## Step by step: reaching a chosen density in Ti2AlCo2Ir (Amm2) by changing the biaxial strain in the (100) plane

Here we search for the biaxial strain in the (100) plane that gives Ti2AlCo2Ir (Amm2) a density of 9.024 g/cm³, with a tolerance of 0.009 g/cm³, by running PBEsol calculations in Quantum ESPRESSO 7.5. Runs are available at -0.75, 0, +0.75 and +1.5 % and at no other settings.

To begin, we try -0.75 %. The result is 9.197 g/cm³. Our current value is too high. Because stretching a crystal usually lowers its density, the next run uses 0 %, and the result is 9.140 g/cm³. Drawing a straight line through the last two results, we expect the target near +1.53 %. We run at +1.5 %, the closest setting we can use, and get 9.022 g/cm³. This is within the tolerance of the target, so the search ends here after three runs.

The runs described so far are summarised below, in the order in which they were done.

| strain (%) | density (g/cm³) |
|---|---|
| -0.75 | 9.197 |
| 0 | 9.140 |
| 1.5 | 9.022 |